## Elastic constant C13 across crystals that contain strontium: finding a crystal with a set value

We are given 9 crystals that contain strontium and need one with an elastic constant C13 of 87.78 GPa, to within 2.00 GPa. Candidates are calculated one by one using PBE in the unnamed code.

Here are the candidates together with their volume per atom, taken from earlier calculations.

\begin{tabular}{lrr}
\hline
candidate & structure & volume per atom (Å³) \\
\hline
Sr2ScVO6 & I4/m & 12.5 \\
SrHfO3 & P4/mbm & 14.0 \\
SrLiN & P4\_2/mmc & 18.2 \\
SrSn2PbO6 & P4/mmm & 13.9 \\
Sr2ZrVO6 & P4/mmm & 13.0 \\
SrAl2GaSi & P-3m1 & 23.5 \\
Sr3GaN3 & P6\_3/m & 19.5 \\
Sr3LiNbO6 & R-3c & 14.4 \\
BaSrSi4 & P-3m1 & 24.5 \\
\hline
\end{tabular}

Among crystals that contain strontium, earlier results show that the elastic constant C13 is mostly lower where the volume per atom is larger. This rule guides the search.

1. Starting with Sr3GaN3, the calculation gives an elastic constant C13 of 40.31 GPa.
2. As the value falls short of the target, the next candidate should have a smaller volume per atom. This is Sr2ScVO6, at 12.5 Å³, which gives 102.79 GPa.
3. A straight line through the last two results puts the target at a volume per atom of about 14.2 Å³. Of the remaining candidates, SrHfO3 (14.0 Å³) comes nearest and gives 89.02 GPa.

With this crystal the search ends after three runs.